For 11 crystals with the fcc structure, the aim is to find one with an elastic constant C11 of 147.43 GPa (tolerance 10.00 GPa). The elastic constant C11 was obtained one candidate at a time, using PET-OMAD-S in UPET 0.3.1.

For each candidate, mean nearest-neighbour distance is already known from earlier calculations and is listed here:

```
candidate  mean nearest-neighbour distance (Å)
Sr                                      4.1889
Pd                                      2.7393
Ba                                      4.3602
Ca                                      3.8546
Sc                                      3.2179
Ag                                      2.8635
Cu                                      2.5202
Pt                                      2.7681
K                                       4.6489
Zn                                      2.7195
Ir                                      2.7075
```

Previous results on crystals with the fcc structure were used as a guide. For these, a larger mean nearest-neighbour distance has mostly been accompanied by a lower elastic constant C11. Starting with Ba, a value of 9.10 GPa is found. This is too low, so a crystal with a smaller mean nearest-neighbour distance is taken next: Ca, with a mean nearest-neighbour distance of 3.8546 Å. It gives 22.20 GPa. The value is too low. A candidate with a smaller mean nearest-neighbour distance, Sc at 3.2179 Å, was calculated next and yields 72.29 GPa. To bring the result up, Ag was tried, having a smaller mean nearest-neighbour distance of 2.8635 Å. It gives 147.89 GPa. The search therefore stops here, since this is the crystal that was sought.